This search looks for a crystal with a maximum zone-centre phonon frequency without LO shift of 226 cm⁻¹, within 9 cm⁻¹, among 8 crystals of space group P4/mmm. The maximum zone-centre phonon frequency without LO shift is calculated with PET-OMat-S in UPET, one candidate at a time. The following table lists the mean atomic mass of the candidates, which is already known.

| candidate | mean atomic mass (u) |
|---|---|
| CrMoC2 | 43.0 |
| AlNi6Pt | 71.8 |
| MnAl2W | 73.2 |
| Co2IrRu | 102.8 |
| MnGa2Fe | 62.6 |
| Cd7Pb | 124.3 |
| Mn2ZnPd | 70.4 |
| MnSi2 | 37.0 |

Among crystals of space group P4/mmm, a higher mean atomic mass mostly goes with a lower maximum zone-centre phonon frequency without LO shift. The search uses this to choose the next candidate. The search starts with MnSi2. The result is 454 cm⁻¹. The target is lower than this result. The next choice is MnAl2W, whose mean atomic mass is higher, at 73.2 u. It gives 353 cm⁻¹. A straight line through the last two results puts the target at a mean atomic mass of about 118.7 u. Among the remaining candidates, Cd7Pb comes nearest, at 124.3 u. It gives 101 cm⁻¹. From the two latest results, a linear estimate puts the target at a mean atomic mass of 99.0 u. The next candidate is Co2IrRu, whose mean atomic mass is 102.8 u. The calculation gives 220 cm⁻¹. This is the crystal the search was looking for. It was found after four runs.